**Setting the mean nearest-neighbour distance of MgZnHgS3 (P3m1) by means of biaxial strain in the (0001) plane**

At which biaxial strain in the (0001) plane does the mean nearest-neighbour distance of MgZnHgS3 (P3m1) come to 2.3611 Å, within 0.0009 Å? The search answers this with LDA calculations in GPAW. Calculations are available only at -2.4, -1.6, -0.8 and 0 %.

Run 1 is at 0 % and gives 2.3738 Å. A result that is too high calls for a change of setting. The change is chosen because stretching a crystal usually moves its atoms apart. −0.8 % is taken next. It yields 2.3676 Å.

By a straight line through the last two results, the target lies at about −1.64 %. Of the available settings, −1.6 % is nearest. It yields 2.3613 Å. The target of 2.3611 Å is reached within the tolerance. The search ends after three runs.